# Finding the biaxial strain in the (001) plane that gives TiCrCN (Cm) the wanted maximum atomic spin moment

Task: find the biaxial strain in the (001) plane at which the maximum atomic spin moment of TiCrCN (Cm) reaches 1.61 μB, within 0.01 μB. Each trial is a PBEsol calculation in Quantum ESPRESSO 7.5. For this exercise, the available settings are limited to -2.4, -1.2, 0, +1.2 and +2.4 %.

At -1.2 %, the first run gives 1.42 μB.
This is too low, and a single run does not show which way to go, so a second run is made at 0 %. It gives 1.49 μB.
A straight line through the last two runs reaches the target at about +2.1 %. The nearest available setting is +2.4 %, which gives 1.61 μB.
With this, the result is within the tolerance and we stop after three runs.